### Target uniaxial stress of WMo (Cmmm): scan over strain along [001] under uniaxial stress

The question was at which strain along [001] under uniaxial stress the uniaxial stress of WMo (Cmmm) would come to -2.6 GPa, with a tolerance of 0.5 GPa. Calculations with PBE in the unnamed code were used to answer it. The available settings were -1.6, -0.8, +0.8 and +1.6 %, and no runs were made at other values.

A first run was made at -1.6 %. It gave -5.5 GPa.

The value at that point was too low. Since more stretching needs more tensile stress, the next run used -0.8 %, which gave -2.7 GPa. At -0.8 %, the value of -2.7 GPa met the target of -2.6 GPa. In total, two runs were needed.